Which of these 9 elemental crystals has a Drude plasma energy of 10.625 eV, within 0.200 eV? We'll check them one by one, using LDA in Elk. We didn't relax the structures in this step. They'd been relaxed with PBEsol before.

Each candidate has a known Fermi velocity from earlier calculations. They are listed below.

| candidate | mean Fermi velocity (×10⁵ m/s) |
|---|---|
| Y (hcp) | 2.56 |
| Ag (fcc) | 14.17 |
| Ca (fcc) | 3.44 |
| Pt (fcc) | 4.33 |
| In (I4/mmm) | 15.06 |
| Li (fcc) | 7.81 |
| Ta (bcc) | 6.12 |
| W (bcc) | 8.26 |
| Sr (bcc) | 2.95 |

We look at earlier results for elemental crystals. Those with a higher Fermi velocity mostly show a higher Drude plasma energy. So we choose with that in mind.

Start with W. It comes out at 7.971 eV. Too low. So next we want a higher Fermi velocity. That's Ag, at 14.17 ×10⁵ m/s. It gives 9.223 eV. The value is too low, so we move to a higher Fermi velocity. We take In (15.06 ×10⁵ m/s) and get 10.579 eV. Good. This is the crystal we wanted.